For ZrTiSi4 (C2/m), runs with PBEsol in Quantum ESPRESSO 7.5 search for the biaxial strain in the (100) plane that brings the in-plane stress to 2.8 GPa, within 0.5 GPa. Sampling is restricted to -1.6, -0.8, +0.8 and +1.6 %, with nothing in between.

First run: -1.6 %, giving -5.5 GPa. Next is -0.8 %, chosen because more stretching needs more tensile stress and the value so far is too low. It gives -2.7 GPa. From the last two results, a straight line suggests roughly +0.77 %. The nearest choice is +0.8 %, which gives 2.6 GPa. This falls within the tolerance, so the search for 2.8 GPa ends with three runs.